### Screening crystals that contain nitrogen by density

The task is to find, among 14 crystals that contain nitrogen, the one with a density of 11.74 g/cm³ within 0.20 g/cm³. Calculations with SevenNet-l3i5 in SevenNet treat the candidates one by one.

The table below gives the known mean atomic mass for all candidates.

```
candidate          mean atomic mass (u)
Cu4NCl (P-43m)                     50.6
HfTiN (Pmn2_1)                     80.1
ScInN2 (C2/m)                      46.9
Ti3CN2 (P-3m1)                     30.6
Nb2WCN2 (Amm2)                     68.3
ZrHfNb2WN5 (Imm2)                  70.9
YScGaInN4 (R3m)                    46.8
ScGa3N4 (Pm-3m)                    38.8
Hf2VMo2N5 (R3m)                    67.0
Co3N (P6_322)                      47.7
Cd3BN3 (P4/mmm)                    55.7
ZnSnN2 (Ima2)                      53.0
Hf5N5O2 (C2/m)                     82.9
NbMoCN (P4/mmm)                    53.7
```

In earlier results for crystals that contain nitrogen, the density is mostly higher when the mean atomic mass is higher. The candidates are chosen with this in mind.

The first candidate is Cu4NCl. Its density is 5.13 g/cm³.

The value is too low, so HfTiN, with a higher mean atomic mass of 80.1 u, comes next and gives 9.55 g/cm³.

Too low. A candidate with a higher mean atomic mass follows, namely Hf5N5O2 at 82.9 u, and yields 11.75 g/cm³.

This crystal is the one the search looks for, so the search stops here.